This search looks for the share of Cd replaced by Mg that brings the maximum zone-centre vibration frequency of CdSe (zinc blende) to 300.73 cm⁻¹. A deviation of up to 1.00 cm⁻¹ is accepted. All runs use PBEsol in the unnamed code. The set of possible settings was limited to 0, 33.3, 50, 83.3 and 100 %.

The first run, at 50 %, gives 288.75 cm⁻¹. This undershoots the target. To learn which way to move, we try 33.3 %. The result is 282.69 cm⁻¹. A straight line through the last two runs reaches the target at about 83 %. The nearest available setting is 83.3 %. It gives 297.44 cm⁻¹. A linear estimate from the last two points puts the target near 94 %. We run at 100 %, the closest setting available. The result is 300.69 cm⁻¹. The result is within the tolerance. No further runs are needed.